This brief records a search among 8 crystals of space group Fmm2 that contain molybdenum for a formation energy of -0.05 eV/atom (tolerance 0.01 eV/atom). Each candidate is calculated in turn with VASP 6.6.1 at the PBE level.

The table below lists the volume per atom of each candidate, taken from previous calculations.

| candidate | volume per atom (Å³) |
|---|---|
| TiTaAl9Mo | 15.61 |
| VWMoSi6 | 13.40 |
| TaW2Mo2 | 16.37 |
| NbWMo | 16.57 |
| VCo2MoSi2 | 14.00 |
| TaWMo | 16.64 |
| Nb2WMo2 | 16.70 |
| Ta3Co2Mo | 15.18 |

Earlier results for crystals of space group Fmm2 that contain molybdenum show that those with a larger volume per atom mostly also have a higher formation energy. This relation guides the choice of the next candidate.

The first result, for VWMoSi6, is -0.42 eV/atom. The result is too low, so a crystal with a larger volume per atom is taken next: Nb2WMo2, with a volume per atom of 16.70 Å³. It gives -0.05 eV/atom. With this result inside the tolerance, the crystal is identified and the search stops.